At which biaxial strain in the (001) plane does the band gap of SiGeO4 (Cmmm) come to 3.257 eV, within 0.020 eV? Calculations with PBEsol in VASP answer this. Only the settings -2.25, -1.5, -0.75 and 0 % are available for this search.

The first run, at 0 %, gives 3.040 eV. The first result, from a setting at the end of the range, lies below the target. The remaining settings all lie on one side, and the search picks -0.75 % from them. This run returns 3.144 eV.

A straight line through the last two runs reaches the target at about -1.56 %. The nearest available setting is -1.5 %, and it gives 3.255 eV. With this result inside the tolerance, the search concludes after three runs.